### Finding the biaxial strain in the (100) plane that gives Ta3NbO10 (Pm) a target mean nearest-neighbour distance

Target: a mean nearest-neighbour distance of 1.961 Å ± 0.002 Å for Ta3NbO10 (Pm). The setting varied is biaxial strain in the (100) plane, and each run is a PET-OMAD-S calculation in UPET 0.3.1. The available settings are limited to 0, +1.5, +3 and +4.5 %.

A first calculation at +1.5 % returns 1.943 Å.

It is known that stretching a crystal usually moves its atoms apart. As the value at this point was too low, +3 % was chosen next and returned 1.953 Å.

A straight line through the last two runs reaches the target at about +4.2 %. The nearest available setting is +4.5 %, which gives 1.962 Å.

As this is close enough to the target of 1.961 Å, no further runs were needed.